**Selection of a crystal with a given work function from films with (110) faces**

The question is which of 13 films with (110) faces has a work function of 4.74 eV, within 0.04 eV. The work function is calculated for one candidate at a time with r2SCAN+rVV10 in the unnamed code. From earlier calculations, the following values of mean nearest-neighbour distance are available for the candidates:

| candidate | crystal structure | film | mean nearest-neighbour distance (Å) |
|---|---|---|---|
| MgSc(110) | CsCl type | 15.1 Å | 3.084 |
| YPtSb(110) | half-Heusler | 11.5 Å | 2.763 |
| ScAl2GaP4(110) | P4/mmm | 7.7 Å | 2.478 |
| Nb8In(110) | I4/mmm | 20.8 Å | 2.808 |
| NiSn(110) | Pnma | 9.6 Å | 2.497 |
| NiCu2(110) | fluorite | 5.6 Å | 2.302 |
| BeNi(110) | CsCl type | 5.5 Å | 2.211 |
| NiSi(110) | Pnma | 7.0 Å | 2.196 |
| Hf2TiC3(110) | I4/mmm | 9.1 Å | 2.197 |
| TiFe2Si(110) | Heusler | 9.9 Å | 2.398 |
| Cu(110) | fcc | 5.0 Å | 2.449 |
| HfNiGe(110) | half-Heusler | 10.2 Å | 2.451 |
| HfTiSi2Ge2(110) | F222 | 8.6 Å | 2.533 |

Among films with (110) faces, a larger mean nearest-neighbour distance has mostly been found together with a smaller work function in earlier results. The choice of the next candidate was guided by this. First, BeNi(110) is tried, giving 5.16 eV. The value lies above the target, and a candidate with a larger mean nearest-neighbour distance is taken: ScAl2GaP4(110) (2.478 Å), which gives 4.73 eV. Since the result lies within the tolerance of the target, the search among the crystals is ended here, after two runs.